## Matching a required elastic constant C44 within a set of crystals that contain gallium

Using PBEsol+D3(BJ) in GPAW 26.7.0, the elastic constant C44 is calculated for one candidate after another, in order to find which of 8 crystals that contain gallium reaches 147.9 GPa within 5.0 GPa. For each candidate, the mean nearest-neighbour distance has already been calculated. The values are as follows.

| candidate | structure | mean nearest-neighbour distance (Å) |
|---|---|---|
| GaBP2 | P3m1 | 2.067 |
| GaN | zinc blende | 1.965 |
| GaBP2 | R3m | 2.062 |
| GaSb | zinc blende | 2.617 |
| GaAs | wurtzite | 2.438 |
| GaInSe2 | P4/mmm | 2.775 |
| GaBi | zinc blende | 2.707 |
| GaAl3N4 | P-43m | 1.900 |

The choice is guided by earlier results for crystals that contain gallium: where the mean nearest-neighbour distance is larger, the elastic constant C44 mostly takes a smaller value.

1. The search begins with GaAl3N4. Its elastic constant C44 is calculated to be 168.7 GPa.
2. The value is too high. Taking GaBP2 (R3m) next, whose mean nearest-neighbour distance is 2.062 Å and thus larger, gives 69.9 GPa.
3. The last two results suggest, by a linear estimate, a mean nearest-neighbour distance of about 1.934 Å. GaN is closest among those left, at 1.965 Å. It yields 144.6 GPa.

This crystal is therefore the one sought, and the search ends.